The aim is to establish the pressure for which the lattice parameter c of Hf (hcp) lies within 0.003 Å of 5.015 Å. To this end, runs at several settings were made with r2SCAN in the unnamed plane-wave code. Only the settings 0, 1, 2 and 4 GPa are accessible to calculation.

At 0 GPa, the starting point, the result is 5.042 Å. The next run uses 1 GPa and gives 5.028 Å. This setting was chosen because the value so far was too high, and pressure usually shortens the lattice parameters. On a linear estimate from the preceding two runs, the target should be met near 1.9 GPa. The next run is at 2 GPa, the nearest setting available, and gives 5.014 Å. The result is thus close enough to the target, and the search is complete after three runs.